## Finding the strain along [0001] under uniaxial stress at which CdSe (wurtzite) attains a chosen transverse strain

I sought the strain along [0001] under uniaxial stress at which the transverse strain of CdSe (wurtzite) reaches -0.29 % within 0.03 %, using PBE calculations in VASP. Calculations can be carried out only at the following settings: -1, -0.5, +0.5 and +1 %.

My first run used -1 % and gave a value of 0.30 %. The value obtained so far was too high. Since a crystal that is stretched in one direction usually shrinks across it, I chose +0.5 % as the next setting, which gave -0.15 %.

A linear estimate from the last two runs places the target near +0.97 %. I therefore ran at +1 %, the closest setting available, and obtained -0.30 %. This is close enough to -0.29 % to fall within the tolerance, so no further runs were needed.